## Thickness of a film with (110) faces required for a target electron affinity in AlAs (zinc blende)

Task: find the thickness of a film with (110) faces at which the electron affinity of AlAs (zinc blende) reaches 4.376 eV, within 0.030 eV. Calculations with PBE+D3 in SIESTA answer this. Before the calculations, each structure was relaxed with PBEsol. The answer must come from runs at 6, 10, 14.1 and 18.1 Å, since these are the only settings that can be computed.

The first run, at 6 Å, gives 4.984 eV. The first run already used a setting at the end of the range, and its value came out too high. That leaves only the settings on one side of it, so the next run uses 14.1 Å. It gives 4.389 eV. The target is met within the tolerance, which ends the search.